Which of 12 crystals of space group P3m1 has a density of 2.7 g/cm³, to within 0.4 g/cm³? The density is obtained candidate by candidate from PBEsol calculations in VASP.

Already known for all candidates is the mean atomic mass, shown in the table below.

```
candidate  mean atomic mass (u)
Al2InBAs4                  59.9
Ni3Si5P                    38.6
In4SbAsN2                  85.5
Hf3Ta3C4                  112.6
ZrWN                       96.4
SiGe2SnO8                  35.0
Fe2NCl                     40.3
Si14GeC                    29.9
TaSi3Ge3C                  61.9
Cd2HgTeS2                 102.9
ZnCdSe2                    83.9
VMnAsP                     52.9
```

In earlier work on crystals of space group P3m1, crystals with a higher mean atomic mass were mostly found to have a higher density. The search uses this tendency to select candidates.

For the first candidate, ZnCdSe2, the calculation gives 5.5 g/cm³. The value lies above the target. The search therefore moves to Al2InBAs4, with a lower mean atomic mass of 59.9 u, and obtains 4.6 g/cm³. This is too high, so a crystal with a lower mean atomic mass is taken next: Ni3Si5P, whose mean atomic mass is 38.6 u. It gives 4.9 g/cm³. For Ni3Si5P, the value departs from the target rather than approaching it. The mean atomic mass thus accounts for only part of the variation, and further candidates are needed. Since the result is too high, Si14GeC is chosen next for its lower mean atomic mass (29.9 u). Its calculation yields 2.6 g/cm³. This crystal is therefore the one sought, and the search ends.